Here's the question: at which biaxial strain in the (0001) plane does the density of ZnS (P6_3mc) reach 4.17 g/cm³, to within 0.01 g/cm³? We answer it with PBEsol calculations in Quantum ESPRESSO. The runs available to us cover -0.8, 0, +0.8 and +1.6 %, and nothing in between.

The first run, at 0 %, gives 4.22 g/cm³. With the value too high, and given that stretching a crystal usually lowers its density, the next setting to try is +0.8 %. It gives 4.17 g/cm³. So we are within the tolerance of the target and can stop here.